**Finding the pressure that gives LuAlO3 (C2/m) a chosen lattice parameter b**

For LuAlO3 (C2/m), which pressure gives a lattice parameter b of 3.14 Å, within 0.01 Å? We answer this with calculations in VASP 6.6.1, using PBE. Runs are possible at 0, 2, 4 and 6 GPa and at no other settings.

Starting at 6 GPa, we obtain 3.09 Å.

So far the result is too low. Given that pressure usually shortens the lattice parameters, the setting on the side indicated is 2 GPa, and it yields 3.12 Å.

From the last two runs, a linear estimate places the target near -0.7 GPa. The run at 0 GPa, the nearest available, yields 3.14 Å.

This is within the tolerance of the target, and the search is complete.